We screen 11 tin-doped crystals for a change in volume per atom of 1.06 %, allowing 0.10 %, with sequential PET-OMAD-S+D3(BJ) calculations in UPET.

For each candidate, the distance to the site's neighbours is known from earlier calculations, as the following table shows.

```
candidate      crystal structure                      defect  mean distance to neighbours (Å)
Sc4In3N7                    C2/m  Sn-doped, cell of 28 atoms                            2.219
SiC                          R3m  Sn-doped, cell of 40 atoms                            2.062
In5As4P                      R3m  Sn-doped, cell of 30 atoms                            2.609
Al3Ga2InAs3P3                 Cm  Sn-doped, cell of 36 atoms                            2.580
SiGeO4                   P-42_1m  Sn-doped, cell of 24 atoms                            1.995
ZnTe                    wurtzite  Sn-doped, cell of 36 atoms                            2.564
AlGa2Sb3                      Pm  Sn-doped, cell of 24 atoms                            2.779
Ga3As2P                     P3m1  Sn-doped, cell of 24 atoms                            2.530
In2SbP                     P-4m2  Sn-doped, cell of 32 atoms                            2.727
Bi4Se3                      R-3m  Sn-doped, cell of 28 atoms                            2.937
BiSb5Te6                    P3m1  Sn-doped, cell of 36 atoms                            3.052
```

The choice of candidates follows a trend seen in earlier results for tin-doped crystals. In these, a larger distance to the site's neighbours usually comes with a smaller change in volume per atom. Sn-doped Al3Ga2InAs3P3 comes first, with a calculated change in volume per atom of 2.05 %. This is too high, so we turn to a crystal with a larger distance to the site's neighbours: Sn-doped AlGa2Sb3, with a distance to the site's neighbours of 2.779 Å, gives 1.80 %. Since the result is too high, the next candidate has a larger distance to the site's neighbours. Sn-doped Bi4Se3 (2.937 Å) gives -0.53 %. The results to date and the search rule narrow the distance to the site's neighbours of the wanted crystal to the range from 2.779 Å to 2.937 Å. No candidate that we have not yet tried falls within it, so the search stops after three runs. The closest value comes from Sn-doped AlGa2Sb3, at 1.80 %.